# Finding the share of Cu replaced by Ni at which Cu3Sn (Pmmn) reaches a chosen formation energy

For Cu3Sn (Pmmn), the task is to find the share of Cu replaced by Ni at which the formation energy comes to −0.099 eV/atom, give or take 0.010 eV/atom. The runs were done with PBEsol in VASP. Since the calculations can only be done at 0, 16.7, 50 and 100 %, the question really comes down to which of these settings gets closest.

I started at 16.7 %, which gives −0.058 eV/atom. This is above the target. With only one point it is not clear in which direction to move, so I tried 0 % next, which gives −0.024 eV/atom. Drawing a straight line through the last two results puts the target at roughly 37 %. The closest setting I could use is 50 %, and it gives −0.125 eV/atom. The search ends without a match. The target of −0.099 eV/atom falls between the results for the neighbouring settings 16.7 % and 50 %, and both miss it by more than the tolerance. 50 % comes closest, with −0.125 eV/atom. Interpolating linearly, the target would be reached at roughly 37 %.